Among 13 crystals that contain indium, we look for a band gap of 0.85 eV within 0.10 eV, running PBE calculations in ABINIT for one candidate at a time. Earlier calculations provide the formation energy of each candidate, listed below.

| candidate | formation energy (eV/atom) |
|---|---|
| Y4Sc2InBN8 (Pm) | -1.28 |
| AlGaIn2P4 (R3m) | -0.35 |
| ScAl2InN4 (Ama2) | -1.01 |
| Al3Ga3In2N8 (P-4) | -0.62 |
| YGaIn2N4 (Cm) | -0.37 |
| TiInCN (P4/mmm) | 0.12 |
| Al3Ga2InAs6 (P31m) | -0.39 |
| GaIn5N6 (Cm) | 0.04 |
| GaIn3P4 (P-43m) | -0.27 |
| LiInF4 (R-3m) | -2.54 |
| ScInO3 (R3c) | -2.48 |
| GaInO3 (R3) | -1.59 |
| MgAlInO4 (R3m) | -2.36 |

The choice follows a trend from earlier results for crystals that contain indium: where the formation energy is higher, the band gap is mostly smaller.

Our first calculation, for ScAl2InN4, yields a band gap of 2.17 eV.

The last value lies above the target, so the next candidate needs a higher formation energy. We choose TiInCN (0.12 eV/atom), which gives 0.00 eV.

The linear estimate through the last two points is a formation energy of -0.32 eV/atom. The nearest candidate still open is AlGaIn2P4, with -0.35 eV/atom. The result is 0.82 eV.

This crystal meets the criterion, and the search closes.